Here we have 14 crystals that contain lithium, and we want the one whose elastic constant C33 is 236.4 GPa, within 10.0 GPa. We'll compute elastic constant C33 candidate by candidate with PET-OMat-S in UPET. The table below collects the mean nearest-neighbour distance of the candidates, as found in earlier calculations.

| candidate | structure | mean nearest-neighbour distance (Å) |
|---|---|---|
| Li6LaSc | R-3m | 2.93 |
| CsLiBr2 | P4/nmm | 2.87 |
| LiCu2 | P6/mmm | 2.45 |
| Li2MnZnO4 | P-6m2 | 1.94 |
| Li4In2CoPd | R3m | 2.67 |
| Li3CoF6 | R-3 | 1.89 |
| LiFe6Si4 | R-3m | 2.40 |
| LiSnTeSe | R3m | 2.87 |
| Li2TaPO6 | P4/m | 1.89 |
| Li4NiRu3O8 | R-3m | 2.08 |
| Li4InAgSn2 | R-3m | 2.83 |
| LiScC2 | P4/nmm | 1.77 |
| Li2NbBiO6 | R-3 | 1.99 |
| LiAl3Ni12 | P4/mmm | 2.50 |

Earlier results for crystals that contain lithium show that those with a larger mean nearest-neighbour distance mostly have a lower elastic constant C33. We can use that to guide the choice.

We begin with Li2MnZnO4 and get an elastic constant C33 of 169.1 GPa. Too low. Next is LiScC2, whose mean nearest-neighbour distance is smaller at 1.77 Å, and it gives 238.7 GPa. We can stop here. LiScC2 has 238.7 GPa, which meets the target of 236.4 GPa, after two runs.